**Crystals that contain tin: looking for a chosen bulk modulus**

The aim is a crystal with a bulk modulus of 164.4 GPa, within 4.0 GPa, chosen from 8 crystals that contain tin. Candidates are calculated one by one with MACE-MPA-0 in MACE 0.3.16.

For each candidate the mean nearest-neighbour distance is already available from earlier calculations. I list them here.

```
candidate           mean nearest-neighbour distance (Å)
BaZrHfSnO6 (R3m)                                  2.170
Ni3Cu2Sn2 (C2/m)                                  2.483
Si3Sn (R-3m)                                      2.452
Si20SnC3 (P3m1)                                   2.195
Hf4Hg3SnO12 (Im-3)                                2.172
Li2ZnSnS4 (Pmn2_1)                                2.390
Si2SnC3 (P3m1)                                    1.933
NiPdSn4 (P4/mmm)                                  2.771
```

Earlier results tell me that, for crystals that contain tin, the bulk modulus mostly goes down when the mean nearest-neighbour distance goes up. This guides which candidate I try next.

1. The first candidate is Li2ZnSnS4. It gives 39.6 GPa.
2. The value falls short, so I look for a smaller mean nearest-neighbour distance and pick Si2SnC3, at 1.933 Å. Its result is 170.7 GPa.
3. That is too high, so I turn to a crystal with a larger mean nearest-neighbour distance: BaZrHfSnO6, at 2.170 Å. It gives 129.9 GPa.

After three runs, I have to stop the search here. From the results so far and the rule that guided it, the crystal I want should have a mean nearest-neighbour distance between 1.933 Å and 2.170 Å, but none of the candidates I have not yet tried falls in that range. The closest I came was Si2SnC3, with 170.7 GPa.